## Setting biaxial strain in the (0001) plane to obtain a target density for BaAlSiH (P3m1)

The aim was to find the biaxial strain in the (0001) plane at which the density of BaAlSiH (P3m1) reached 4.021 g/cm³, within 0.006 g/cm³. Calculations with PBEsol in Quantum ESPRESSO 7.5 were used to answer this. The workflow allowed runs at -2.4, -1.6, -0.8 and 0 % and at no other settings.

The search began at 0 %, which gave 3.946 g/cm³. The current value was too low, and stretching a crystal usually lowers its density. Accordingly, -1.6 % was chosen as the next setting. Its run gave 4.020 g/cm³. This value was accepted as within the tolerance, which ended the search.